**Matching a desired effective electron mass within crystals that contain bismuth**

Which of 8 crystals that contain bismuth has an effective electron mass of 0.563 mₑ, within 0.030 mₑ? Candidates are calculated one at a time with PBEsol in GPAW 26.7.0. The structures were not relaxed with the method used here but with r2SCAN. Previous calculations give the minimum direct gap of all candidates. They are shown in the following table.

```
candidate           minimum direct gap (eV)
NbPb2BiO6 (I4/m)                       1.55
NaBiTe2 (Fdd2)                         0.92
TaPb2BiO6 (Pmm2)                       1.63
AlCoBi2O6 (R3)                         0.74
BiBrO (Pnma)                           2.76
Y2Mg3Bi4 (P-43m)                       1.31
BiVO4 (I4_1/amd)                       2.47
NaBiTe2 (I4_1/amd)                     0.41
```

Earlier results are available for crystals that contain bismuth. They show that the effective electron mass mostly rises with the minimum direct gap, so a larger minimum direct gap points to a larger effective electron mass. This guides the selection.

Starting with Y2Mg3Bi4, the result is 0.142 mₑ.

This result is too low, so the next candidate should have a larger minimum direct gap. It is BiVO4, with a minimum direct gap of 2.47 eV, and gives 1.146 mₑ.

A linear estimate gives a minimum direct gap of about 1.80 eV. Among the remaining candidates, TaPb2BiO6 comes closest at 1.63 eV. It gives 0.556 mₑ.

This value is within the tolerance. The search ends with this crystal, after three runs.